**The defect formation energy across lithium vacancies: locating a target value**

Which of 9 lithium vacancies has a defect formation energy of 2.2 eV (tolerance 0.2 eV)? Candidates are evaluated sequentially with PBEsol in the unnamed plane-wave code. Previously calculated outward shifts of the neighbours for all candidates are as follows.

```
candidate,crystal structure,defect,mean outward shift of neighbours (Å)
Li2CrO4,Cmcm,"Li vacancy (6-fold site), cell of 27 atoms",0.093
LiHg3,P6_3/mmc,"Li vacancy, +1.2% biaxial strain in the (0001) plane, cell of 23 atoms",-0.032
LiF,rock salt,"Li vacancy, cell of 53 atoms",0.101
Li5BrCl4,I4/mmm,"Li vacancy (next to 6 Cl), cell of 49 atoms",0.102
Li2FeCl4,Cmmm,"Li vacancy, cell of 27 atoms",0.037
LiH,rock salt,"Li vacancy, cell of 53 atoms",0.124
LiIn2Ru,Heusler,"Li vacancy, cell of 31 atoms",-0.107
Li2SnN2,P-3m1,"Li vacancy, cell of 44 atoms",-0.084
NaLiAsPN4,I-4,"Li vacancy, cell of 31 atoms",0.081
```

Candidates are ordered using a trend found earlier for lithium vacancies, in which a larger outward shift of the neighbours mostly goes with a higher defect formation energy.

1. The first candidate, the Li vacancy in LiH, gives a defect formation energy of 3.1 eV.
2. This is above the target, so the next candidate has a smaller outward shift of the neighbours: the Li vacancy in Li2CrO4, with an outward shift of the neighbours of 0.093 Å. It gives 5.6 eV.
3. The rule of thumb fails for the Li vacancy in Li2CrO4, showing that outward shift of the neighbours is an incomplete guide. Further candidates are evaluated. Since the result is too high, the next candidate has a smaller outward shift of the neighbours. The Li vacancy in LiHg3, with −0.032 Å, gives 0.1 eV.
4. Assuming a straight line through the last two results, the target lies at an outward shift of the neighbours of about 0.016 Å. The Li vacancy in Li2FeCl4 (0.037 Å) is closest and yields 2.2 eV.

As this result lies within tolerance of the target value, this crystal is the one sought.